The question is at which biaxial strain in the (001) plane the minimum optical phonon frequency of HfPd2 (I4/mmm) comes to 123.36 cm⁻¹, within 0.60 cm⁻¹. The runs use PET-OMAD-S in UPET. The available settings are 0, +0.8, +1.6 and +2.4 %. No other setting can be run.

Start at 0 %. The run gives 130.75 cm⁻¹.

The value from the first run is too high. That run used an extreme setting, so only one direction is left. We take +1.6 % next. The result is 123.40 cm⁻¹.

This is close enough. The search stops.